This section searches 13 crystals of space group P2/m that contain tin for a density of 10.174 g/cm³ within 0.200 g/cm³, calculating one candidate at a time with PBE in VASP 6.6.1.

Known values of the mean atomic mass for the candidates are as follows.

| candidate | mean atomic mass (u) |
|---|---|
| CuAgAu2Sn4 | 130.02 |
| Ni3Ag3Au2Sn4 | 114.04 |
| AgAu3Sn4 | 146.70 |
| Sn2Pb2P2BrCl | 103.64 |
| GeSn3O8 | 46.40 |
| SnPbPCl | 98.08 |
| Zr2TiSnTe8 | 114.15 |
| Cu3AuSn4 | 107.81 |
| Zn3Pt4Sn3 | 133.26 |
| SiSn3O8 | 42.68 |
| Si3SnO8 | 27.58 |
| Cd4SiSnO8 | 51.74 |
| Mg3Sn3Se2S4 | 59.60 |

The selection relies on a trend found earlier for crystals of space group P2/m that contain tin: a higher mean atomic mass mostly accompanies a higher density. For Si3SnO8, the first candidate, the calculation gives 5.035 g/cm³. Being below the target, the result points to a crystal with a higher mean atomic mass. For Zr2TiSnTe8, with 114.15 u, the calculation gives 5.906 g/cm³. Since the value is too low, the search moves to a higher mean atomic mass and takes AgAu3Sn4 (146.70 u), which yields 10.212 g/cm³. The crystal sought has thereby been found, after three runs in total.